Searching crystals of space group I-4m2 for a wanted elastic constant C12

The task is to pick, from 8 crystals of space group I-4m2, one with an elastic constant C12 of 36 GPa, allowing 2 GPa either way. The elastic constant C12 of each candidate is calculated with MACE-MPA-0+D3(BJ) in MACE 0.3.16, one at a time.

The table below lists the volume per atom for each candidate, taken from earlier calculations.

| candidate | volume per atom (Å³) |
|---|---|
| In3AsP2 | 26.799 |
| Al3AsP2 | 20.933 |
| YNbSi2O8 | 11.346 |
| ScNbSiGeO8 | 11.107 |
| Ga3AsP2 | 21.090 |
| LaNbSi2O8 | 12.031 |
| ZrHfO4 | 14.425 |
| ZrHfSiGeO8 | 11.451 |

To choose among the candidates, we relied on a trend seen in earlier results for crystals of space group I-4m2: a larger volume per atom mostly goes with a lower elastic constant C12.

The calculation for Al3AsP2, the first candidate, gives 49 GPa. Since we are above the target, we look for a larger volume per atom. For In3AsP2 it is 26.799 Å³, and the result is 37 GPa. That matches the target of 36 GPa, and so this crystal is the one sought. The search took two runs in total.